The volume per atom of Ga5As3P2 (Imm2) is to be brought to 24.89 Å³, within 0.30 Å³, by choosing the share of Ga replaced by In. Calculations use PBEsol in VASP. Only the settings 0, 40, 60, 80 and 100 % are available for calculation.

A first calculation at 40 % gives 23.64 Å³. The value lies too low. To find which way to go, the next run is at 0 %, and it gives 21.59 Å³. From a straight line through the last two results, the target lies at about 64 %. The next run is at 60 % and gives 24.75 Å³. The deviation from 24.89 Å³ is within the tolerance. In total, the search took three runs.